# Target shortest interatomic distance of V5Si3 (I4/mcm): determination of the pressure

Target: a shortest interatomic distance of 2.344 Å for V5Si3 (I4/mcm), within 0.001 Å, set by pressure. Runs use PBEsol in the unnamed code. Settings other than -2, -1, 0 and 1.5 GPa are not available.

First run: 0 GPa, with 2.339 Å. So far the value is too low, and pressure usually brings the atoms closer together. This points to -2 GPa, which gives 2.347 Å. The last two runs, joined by a straight line, reach the target at about -1.2 GPa. The run at -1 GPa, the nearest setting, yields 2.343 Å. This meets the target within the tolerance, and no further runs are needed.